### Locating a prescribed maximum zone-centre phonon frequency without LO shift among crystals that contain sodium

This section reports on a search among 11 crystals that contain sodium for one with a maximum zone-centre phonon frequency without LO shift of 877 cm⁻¹, with a tolerance of 30 cm⁻¹. Each candidate is calculated in turn with SevenNet-l3i5 in SevenNet 0.13.0. The table below records the bulk modulus of the candidates, taken from earlier calculations.

| candidate | bulk modulus (GPa) |
|---|---|
| Na2TaNbO6 (Fm-3m) | 186.19 |
| NaLiBi2O6 (R3) | 52.77 |
| NaLiSe2 (P6_3/mmc) | 22.00 |
| Na3CaLuSe4 (P-43m) | 31.02 |
| Ba6Na2BiSbO12 (R-3) | 77.46 |
| Na2PbO2 (I4/mmm) | 30.41 |
| Na2TaNbO6 (R3) | 109.05 |
| Na3Ta2NbO9 (P-3m1) | 188.42 |
| NaYZr2O6 (Pmm2) | 83.70 |
| NaInS2 (Pna2_1) | 30.98 |
| NaMn2InS4 (I-42m) | 47.26 |

For crystals that contain sodium, a higher bulk modulus has mostly been accompanied by a higher maximum zone-centre phonon frequency without LO shift in earlier results. This relation is used to direct the search.

The first candidate is Na2PbO2, whose maximum zone-centre phonon frequency without LO shift comes out as 438 cm⁻¹.

The result lies below the target. Accordingly, Na2TaNbO6 (R3) was selected, whose bulk modulus of 109.05 GPa is higher. Its calculation yielded 892 cm⁻¹.

This crystal meets the requirement, and the search is accordingly closed.